Which of the crystals of space group P3m1 has the volume per atom we want

I used PBEsol in GPAW 26.7.0 to find which of 10 crystals of space group P3m1 reaches a volume per atom of 15.7 Å³. The tolerance was 0.6 Å³, and each run covered one candidate.

The mean atomic mass is already known for each candidate. Here it is:

| candidate | mean atomic mass (u) |
|---|---|
| Ti2TaSiC2 | 55 |
| ZnCdHg2S4 | 88 |
| TaNbWC3 | 82 |
| Al3CuAg | 50 |
| B3AsP2 | 28 |
| InCu | 89 |
| Cd2Hg4Te3S3 | 126 |
| Si5Ge2SnC4 | 38 |
| Mn2TeSe | 79 |
| La5YO9 | 62 |

Earlier results tell us something about crystals of space group P3m1. When the mean atomic mass is higher, the volume per atom is mostly larger too. I relied on that. The first candidate is ZnCdHg2S4. Its volume per atom comes out as 23.7 Å³. Too high, so I picked Ti2TaSiC2, whose mean atomic mass is lower at 55 u. Its result is 12.1 Å³. A straight line through the last two results puts the target at a mean atomic mass of about 65 u. La5YO9 comes nearest among those left, at 62 u. It gives 15.5 Å³. That matches the target of 15.7 Å³. The search ends with this crystal, after three runs.